Which of 12 crystals of space group P-6m2 has a Fermi velocity of 8.64 ×10⁵ m/s, to within 0.20 ×10⁵ m/s? To answer this, the Fermi velocity is calculated for one candidate at a time, with PBE in GPAW 26.7.0.

Earlier calculations give the mean nearest-neighbour distance for every candidate, as set out in the following table.

| candidate | mean nearest-neighbour distance (Å) |
|---|---|
| HfVN2 | 2.152 |
| SrAlGe | 2.822 |
| Mn2TeO | 2.462 |
| TaCrC2 | 2.065 |
| Fe2SbP | 2.371 |
| TaAlW | 2.699 |
| Mg2Bi | 3.127 |
| Mo2AsP | 2.488 |
| Fe2AsP | 2.337 |
| Fe2BiP | 2.418 |
| AlTl3 | 3.206 |
| BaAlGa | 2.963 |

The choice is guided by earlier results for crystals of space group P-6m2, in which those with a larger mean nearest-neighbour distance mostly have a higher Fermi velocity as well.

The first candidate is TaAlW, whose Fermi velocity comes out as 4.72 ×10⁵ m/s.

Since the value falls short of the target, the next candidate should have a larger mean nearest-neighbour distance. This is AlTl3, at 3.206 Å, which yields 8.68 ×10⁵ m/s.

This crystal meets the requirement, and the search is complete.